# Locating a target transverse speed of sound among crystals that contain fluorine

Calculations with MACE-MPA-0 in MACE, made for one candidate at a time, are to find which of 8 crystals that contain fluorine has a transverse speed of sound of 3.133 km/s, within 0.010 km/s.

Earlier calculations give the mean nearest-neighbour distance of each candidate, as listed below.

```
candidate                  mean nearest-neighbour distance (Å)
NaF (rock salt)                                          2.370
NaMnF3 (cubic perovskite)                                2.280
ZrZnF6 (Fm-3m)                                           2.043
ZrCoF6 (Fm-3m)                                           2.044
MgZn2CoF8 (P-1)                                          2.042
RbF (rock salt)                                          2.860
ZrMnF6 (Fm-3m)                                           2.056
Na4ClF3 (Pm-3m)                                          2.548
```

Since earlier results for crystals that contain fluorine mostly pair a larger mean nearest-neighbour distance with a lower transverse speed of sound, the candidates are chosen accordingly. First, ZrZnF6 is calculated. Its transverse speed of sound comes out as 2.990 km/s. To raise the value, a crystal with a smaller mean nearest-neighbour distance is needed. MgZn2CoF8, with 2.042 Å, gives 3.128 km/s. The result agrees with 3.133 km/s within the tolerance, which identifies this crystal as the one sought.